## Finding the strain along [100] under uniaxial stress that gives ScGaN2 (P4/mmm) a chosen volume per atom

In this search, the setting that changes is the strain along [100] under uniaxial stress, and the goal is a volume per atom of 10.60 Å³ for ScGaN2 (P4/mmm), within 0.01 Å³. All runs use r2SCAN in VASP 6.6.1. It helps to keep in mind that the calculations cover just -2.4, -1.6, -0.8 and 0 %, and nothing beyond these settings.

The first run, at -2.4 %, gives 10.45 Å³. With the current result too low, physics offers a clear hint: stretching a crystal usually gives it more volume. Following that hint, the search moves to -1.6 %, which gives 10.50 Å³. Following a straight line through the latest two runs leads to roughly 0.00 %. At 0 %, the closest setting, the value is 10.60 Å³. This is close enough to the target of 10.60 Å³, so the search stops after three runs.